This section looks for the thickness of a film with (100) faces that gives TaNbN2 (Imm2) a work function of 3.739 eV, allowing a tolerance of 0.010 eV. The calculations were carried out with PBE in SIESTA. Before these calculations, the structures were relaxed using a different method, PBEsol. Only a fixed set of settings was available for the calculations, namely 4.4, 5.9, 7.3 and 8.8 Å, so the answer has to be one of these.

The first run, at 4.4 Å, gives 3.559 eV. The first run used the setting at one end of the available range, and the value it gave was too low. This meant that only the settings on one side of it were left to try, so the next run used 5.9 Å, which gave 3.742 eV. This lies close enough to the target of 3.739 eV, and the search was therefore stopped after two runs.